This search looks for the biaxial strain in the (0001) plane that brings the density of HfSeS (P3m1) to 7.061 g/cm³, to within 0.008 g/cm³, using PBE+D3(BJ) calculations in GPAW. The set of permitted settings is limited to -0.5, 0, +0.5 and +1 %.

A first calculation at 0 % gives 7.009 g/cm³. It is known that stretching a crystal usually lowers its density. As the value so far is too low, −0.5 % is the appropriate next setting. It yields 7.066 g/cm³. This value is close enough to the target, and the search stops here. Interpolation between the runs places the exact value of 7.061 g/cm³ at about −0.456 %.